**How the pressure must be set to reach the wanted band gap in Y2GaInO6 (P-6m2)**

Find the pressure that brings the band gap of Y2GaInO6 (P-6m2) to 2.686 eV within 0.020 eV. Calculations use PBEsol in Quantum ESPRESSO 7.5. Restrict the search to 0, 4, 8, 12 and 16 GPa, since these are the only settings at which runs can be carried out.

The first run, at 0 GPa, gives 2.334 eV. Since the first run was already at an end of the range and came out too low, all remaining settings lie on one side. 8 GPa is next and gives 2.580 eV. A linear estimate from the last two runs puts the target near 11.4 GPa. We take the closest setting, 12 GPa, and obtain 2.687 eV. That lies within the tolerance, and the search is complete after three runs.